Using r2SCAN in GPAW, we determine the biaxial strain in its plane at which CrAsS4 (single layer) attains an ionisation energy of 6.32 eV, to within 0.01 eV. We compute this quantity only at 0, +0.75, +1.5 and +2.25 %.

The search begins at 0 %, which yields 6.28 eV.

Because the first run sits at an extreme setting and its value falls short of the target, every remaining candidate lies on one side. The next run uses +0.75 % and yields 6.33 eV. This run satisfies the tolerance and completes the search.